The question here is at which pressure the lattice parameter a of Ta (bcc) reaches 3.274 Å, within 0.001 Å. Calculations with PBEsol in ABINIT 10.8.3 are used to answer it. Calculations are available only at the following settings: 0, 1.5, 3 and 4.5 GPa.

At 0 GPa, the first run gives 3.282 Å.

With the result too high, we can rely on a simple physical fact: pressure usually shortens the lattice parameters. The setting that this suggests next is 3 GPa, and it gives 3.267 Å.

The last two runs, joined by a straight line, suggest about 1.6 GPa. We therefore try 1.5 GPa, the nearest available setting, which gives 3.274 Å.

That is close enough to the target of 3.274 Å, and the search stops.

It is useful to see these runs side by side, so the table below repeats each of them in the order in which it was made.

```
pressure (GPa),a (Å)
0,3.282
3,3.267
1.5,3.274
```